The aim is to find the biaxial strain in the (0001) plane that gives MoN (P6_3mc) a mean nearest-neighbour distance of 2.158 Å, to within 0.001 Å. We run calculations with PET-MAD-S 1.6 in UPET to find it. Only the following settings are possible for the runs: -3, -2, -1 and 0 %.

We begin with a run at 0 %. It gives 2.161 Å. It is known that stretching a crystal usually moves its atoms apart. The current value is too high, so the next setting was -1 %. This run gave 2.159 Å. This meets the target. The setting is -1 %, and the value is 2.159 Å. The search took two runs.